### Screening crystals that contain copper for a target density

Which crystal should we pick? The candidates are 17 crystals that contain copper. The goal is a density of 13.10 g/cm³, within 0.40 g/cm³. We compute the density of each candidate separately, with PBE in VASP.

Below is the known mean atomic mass of each candidate.

```
candidate         structure  mean atomic mass (u)
Cu2W                 P6/mmm                103.64
Cu2H3                 Pm-3m                 26.02
CuAuS3                 P4mm                 71.34
Cu2PbS4               P-42m                 66.08
Mn3Cu                 Fm-3m                 57.09
CuPd              CsCl type                 84.98
CuO                    R-3m                 39.77
CuMo3            Cu3Au type                 87.85
CsCu                WC type                 98.23
KEuCu3     cubic perovskite                 76.34
Cu3O                  Fm-3m                 51.66
Ca2Cu5                F-43m                 56.84
CuAu                 P6/mmm                130.26
CuW               CsCl type                123.69
Na4Cu                  P6mm                 31.10
HfCuP2               P6/mmm                 76.00
CuGe3Sb2I            P4/mmm                 93.12
```

We can use a trend seen in crystals that contain copper. Those with a higher mean atomic mass mostly have a higher density. We begin with CuO. Its calculated density is 6.91 g/cm³. To bring the value up, the next candidate has a higher mean atomic mass: CuMo3 (87.85 u). The result is 9.84 g/cm³. Since the value is too low, a crystal with a higher mean atomic mass is chosen next. This is CuW, with 123.69 u, and it gives 14.64 g/cm³. From a straight line through the last two results, we expect the target near a mean atomic mass of 112.19 u. Among those left, Cu2W is nearest, with 103.64 u. There we get 12.86 g/cm³. That is our crystal. In total we made four runs.